Strain along [100] under uniaxial stress and the uniaxial stress of MnNiSeS (Pmc2_1)

The task is to find the strain along [100] under uniaxial stress that brings the uniaxial stress of MnNiSeS (Pmc2_1) to 0.369 GPa. A deviation of up to 0.040 GPa is accepted. We use LDA in CP2K. The calculations can be done at -1, -0.5, +0.5 and +1 % only.

We start at +0.5 %. The result is 0.178 GPa. The current result is too low. Because more stretching needs more tensile stress, the search turned to +1 %, which gave 0.353 GPa. The value falls within the tolerance. The search took two runs in all.